We set out to find which strain along [100] under uniaxial stress gives B2SbAs (Cm) a band gap of 0.661 eV, within 0.008 eV, by calculating with WC in SIESTA 5.4.2. Only certain settings are open to the calculations here, namely 0, +1, +2 and +3 %.

A first calculation at +2 % comes out at 0.560 eV. This is below the target, but one run alone cannot say in which direction to move. A second run at +3 % gives 0.497 eV.

If the last two results are joined by a straight line, the target lies at about +0.4 %. The nearest setting available, 0 %, gives 0.658 eV. Close enough to the target of 0.661 eV, that result ends the search.